A target effective hole mass: choosing among crystals that contain gallium

Which of 13 crystals that contain gallium has an effective hole mass of 0.44 mₑ, within 0.08 mₑ? We calculate the effective hole mass for one candidate at a time, with PBE in CP2K 2026.2. The structures themselves were relaxed with PBEsol, not with the method used for the values.

We start from the minimum direct gap values of the candidates, which come from earlier calculations:

| candidate | structure | minimum direct gap (eV) |
|---|---|---|
| NbGaO4 | Pmc2_1 | 2.07 |
| Al2Ga4AsP5 | Cm | 1.40 |
| Al4GaInAs6 | P3m1 | 0.68 |
| ScGaIn2O6 | R3 | 2.62 |
| AlGa7As5P3 | Pm | 0.99 |
| AlGa4Sb5 | I-4 | 0.38 |
| NbGaO4 | Cmmm | 1.56 |
| Sc5GaN6 | P-6m2 | 1.58 |
| ScAl2GaO6 | I-42m | 2.30 |
| Al2Ga6As7P | P3m1 | 0.67 |
| Ga5As4P | R3m | 0.63 |
| AlGa5As2P4 | Cm | 1.34 |
| AlGaSbP | Pm | 0.52 |

In earlier results for crystals that contain gallium, the effective hole mass mostly rises with the minimum direct gap, so a larger minimum direct gap points to a larger effective hole mass. This guides our choice.

Candidate one is ScGaIn2O6, and its effective hole mass is 2.01 mₑ. The result is above the target, so we move to a smaller minimum direct gap. The crystal Al2Ga4AsP5, at 1.40 eV, gives 0.29 mₑ. From the last two results, a linear estimate gives a minimum direct gap of about 1.51 eV. We take NbGaO4 (Cmmm), the nearest remaining crystal at 1.56 eV, and get 1.76 mₑ. Here the search finds nothing. Going by the results and by the rule that guided the search, the minimum direct gap of the wanted crystal should lie between 1.40 eV and 1.56 eV. No untried candidate has a minimum direct gap in that range. Of all results, the one for Al2Ga4AsP5 came closest, at 0.29 mₑ.